Pressure as a handle on the density of CoPdO2 (R-3m)

I looked for the pressure that brings the density of CoPdO2 (R-3m) to 8.33 g/cm³, within 0.08 g/cm³, using r2SCAN in the unnamed plane-wave code. Keep in mind that runs are only possible at -2, -1, 0, 1.8, 9, 18, 30, 45 and 60 GPa, so the answer has to be one of those settings.

At 45 GPa, the first calculation comes out at 9.26 g/cm³.
As the value is too high and pressure raises the density, the search shifts to 30 GPa. That run gave 8.90 g/cm³.
The linear estimate from the last two runs is about 6.2 GPa. I used the nearest available setting, 9 GPa, and got 8.31 g/cm³.
This one is inside the tolerance, which ends the search.